## Finding a crystal of chosen band gap among crystals of four elements

Target: a band gap of 0.50 eV, within 0.08 eV, among 10 crystals of four elements. Each candidate is calculated in turn using PBE in GPAW. Structures come from an earlier relaxation with r2SCAN. Each candidate's mean atomic mass is known in advance:

| candidate | mean atomic mass (u) |
|---|---|
| Pb6TeSe3S2 (P2) | 139 |
| NaCo2AgO4 (C2/m) | 39 |
| Be3CdTe2S2 (Cmm2) | 57 |
| VWCN (P2/m) | 65 |
| HfTiPt2S8 (C2/m) | 73 |
| ScAlTl2F8 (I4/mmm) | 53 |
| ZrIr2MoSi2 (Pmc2_1) | 105 |
| SrTi2PbO6 (Fm-3m) | 49 |
| ZrTiSi2Ge2 (P2) | 57 |
| Mg3Cd3SeS5 (P3m1) | 54 |

Earlier results suggest that, within crystals of four elements, the band gap is mostly smaller where the mean atomic mass is higher. This informs the next choice. The search starts with ZrTiSi2Ge2, which gives 0.00 eV. Too low, so the search moves to a lower mean atomic mass and takes NaCo2AgO4, with 39 u. The result is 0.53 eV. Close enough to 0.50 eV, so this crystal is the one looked for.